Calculations with PBEsol in VASP 6.6.1 show at which thickness of a film with (100) faces the mean nearest-neighbour distance of NaAlSi (P4/nmm) comes to 2.5918 Å, within 0.0060 Å. We can compute results at 4.1, 8.2, 12.3 and 16.4 Å, and at no other setting.

The search begins at 12.3 Å, with a result of 2.7012 Å.

This is too high. One run does not show which way to go. So a second run is made at 8.2 Å. It gives 2.6883 Å.

This moved toward the target, but not far enough. We go further, to 4.1 Å. The result is 2.5928 Å.

The value falls within the tolerance. The search took three runs in all.